One at a time, 10 crystals of two elements are calculated with PBEsol in the unnamed plane-wave code until one shows a maximum zone-centre phonon frequency without LO shift of 575 cm⁻¹, within 50 cm⁻¹.

The following table gives the known mean atomic mass of each candidate.

```
candidate  structure  mean atomic mass (u)
In4C3           R-3m                    71
W2Mo           P-3m1                   155
Hg3Sn           C2/m                   180
Ga3Cu2         P-3m1                    67
GeF3           Fm-3m                    32
HfH2          I4/mmm                    60
Zn3In2          R-3m                    85
LuC2          I4/mmm                    66
Si3Sn2            Cm                    64
In2Ru           Fddd                   110
```

For crystals of two elements, earlier results indicate that the maximum zone-centre phonon frequency without LO shift is mostly lower where the mean atomic mass is higher. The search uses this as a guide.

The search starts with HfH2, which gives 1375 cm⁻¹. Next, because the value is too high, comes In2Ru, whose mean atomic mass of 110 u is higher. Its result is 226 cm⁻¹. Taking a straight line through the last two results, a mean atomic mass of about 95 u should meet the target. This makes Zn3In2, at 85 u, the next choice, and it gives 207 cm⁻¹. Contrary to the rule of thumb, Zn3In2 moved the result away from the target. The mean atomic mass therefore does not decide everything, and the search continues. With the result below the target, LuC2 is chosen for its lower mean atomic mass of 66 u. It gives 1627 cm⁻¹. On a straight line through the two latest results, the target lies near a mean atomic mass of 80 u. Among the remaining candidates, In4C3 (71 u) is closest and yields 538 cm⁻¹. The crystal thus meets the target within the tolerance, and the search ended.